Search over pressure for a set basal-plane product of resistivity and mean free path in RuO2 (rutile)

For RuO2 (rutile), the pressure is varied until the basal-plane product of resistivity and mean free path comes within 0.01 ×10⁻¹⁶ Ω m² of 12.34 ×10⁻¹⁶ Ω m². All runs use PBE in VASP 6.6.1. Only 0, 1.5, 3 and 4.5 GPa can be used as settings.

The first run, at 0 GPa, gives 12.62 ×10⁻¹⁶ Ω m². The first run sat at the edge of the available settings. It came out too high. Settings on only one side are left to try. The run with 3 GPa gives 12.37 ×10⁻¹⁶ Ω m². The last change moved the value the right way. Going further, to 4.5 GPa, gives 12.34 ×10⁻¹⁶ Ω m². This is within the tolerance of the target. The search ends.